**Matching a required density within crystals that contain chlorine**

I am looking for a crystal among 8 crystals that contain chlorine whose density is 4.86 g/cm³, give or take 0.07 g/cm³. Each candidate is calculated separately with MACE-MPA-0 in MACE. I start from the mean atomic mass, which is available for all candidates:

```
candidate           mean atomic mass (u)
Sc2PCl3 (P4/mmm)                      38
CsCaI2Cl (P4/mmm)                     92
SnSbClO2 (Cmcm)                       62
InTl2AuCl6 (P-3m1)                    93
Cs6IClO2 (P-6m2)                      99
Ca2Br3Cl (Pm)                         59
NaNbNCl (P-6m2)                       41
MgCoPCl (I-4m2)                       37
```

I picked the candidate using earlier results for crystals that contain chlorine, where the density is mostly higher when the mean atomic mass is higher.

The first calculation, for Sc2PCl3, gives a density of 2.70 g/cm³.

The value lies below the target, which points to a higher mean atomic mass. The next candidate is InTl2AuCl6, with 93 u, and it yields 4.85 g/cm³.

This is the crystal I was looking for, so the search ends here.